## Determination of the biaxial strain in the (100) plane that yields a prescribed volume per atom in PdPt3Si3Ge (Pm)

At which biaxial strain in the (100) plane does the volume per atom of PdPt3Si3Ge (Pm) come to 15.623 Å³, within 0.010 Å³? This is determined below with PBE in SIESTA. The settings considered here are restricted to -1.5, -1, -0.5 and 0 %.

Starting at −0.5 %, the calculation gives 15.763 Å³. It is known that stretching a crystal usually gives it more volume. With the current value too high, the calculation was therefore repeated at −1 %, which yielded 15.690 Å³.

A linear estimate from the last two runs places the target near −1.46 %. The closest setting available is −1.5 %, and it yields 15.622 Å³. The target of 15.623 Å³ is thus reached at −1.5 %, with 15.622 Å³.